Here we search for an effective electron mass of 0.31 mₑ, within 0.01 mₑ, among 10 crystals that contain antimony. Candidates are calculated one at a time with LDA in VASP 6.6.1.

From earlier calculations we already know the band gap of every candidate. Here they are:

| candidate | structure | band gap (eV) |
|---|---|---|
| Al2In2SbAs3 | Pmm2 | 0.4 |
| Cs8Mg4SbAs3I4 | P1 | 1.0 |
| GaAlSb2 | Ima2 | 0.4 |
| SbSI | Pnma | 1.5 |
| BaCa2Sb2 | P-3m1 | 1.0 |
| K3Sb | Fm-3m | 1.0 |
| B3SbAsP | Imm2 | 0.5 |
| Ga4Sb2PN | I-4 | 0.3 |
| Al6SbAs5 | P3m1 | 0.4 |
| Bi2Sb2Te2Se3S | Cm | 0.4 |

Among crystals that contain antimony, earlier results show the effective electron mass mostly rising with the band gap: a larger band gap usually means a larger effective electron mass. This guides the search.

Starting with GaAlSb2, we get an effective electron mass of 0.04 mₑ.

The value is too low, so we choose Cs8Mg4SbAs3I4, which has a larger band gap of 1.0 eV. The calculation gives 0.21 mₑ.

The last two results, joined by a straight line, point to a band gap of about 1.4 eV. Among those left, SbSI is closest at 1.5 eV. It gives 0.31 mₑ.

That is close enough to the target of 0.31 mₑ, so the search ends with this crystal after three runs.